For NbCoGe (half-Heusler), the question was at which share of Ge replaced by Si its Young's modulus would equal 284.63 GPa, within 1.00 GPa. It was answered with r2SCAN calculations run in VASP 6.6.1. No runs were possible at settings other than 0, 25, 50, 75 and 100 %.

The first calculation was done at 100 % and gave 297.34 GPa.

Starting from an extreme setting gave a value that was too high. With every remaining setting on one side, 75 % was tried next, and the result was 292.83 GPa.

A straight line through the last two runs reached the target at about 30 %. The nearest available setting was 25 %, which gave 281.65 GPa.

From the last two runs, a linear estimate placed the target near 38 %. The closest setting that could be used was 50 %, where the value was 287.54 GPa.

The search ended without a match. Settings 25 % and 50 % are neighbours, and their results bracketed 284.63 GPa, yet both fell outside the tolerance. 50 % came closest at 287.54 GPa, and linear interpolation placed the target near 38 %.